At which share of Mo replaced by Ta does the density of Mo (bcc) reach 16.5 g/cm³, within 0.3 g/cm³? We answer this with MACE-MPA-0 calculations in MACE. Keep in mind that runs can be done at 0, 37.5, 50, 75 and 100 % and nowhere in between.

At 37.5 %, the first result is 12.8 g/cm³.

Too low. To learn which way to move, we run a second time at 50 % and get 13.6 g/cm³.

From the last two runs, a linear estimate puts the target at about 95 %. At 100 %, the nearest available setting, the result is 16.4 g/cm³.

The result is within the tolerance, so no more runs are needed. The search took three runs.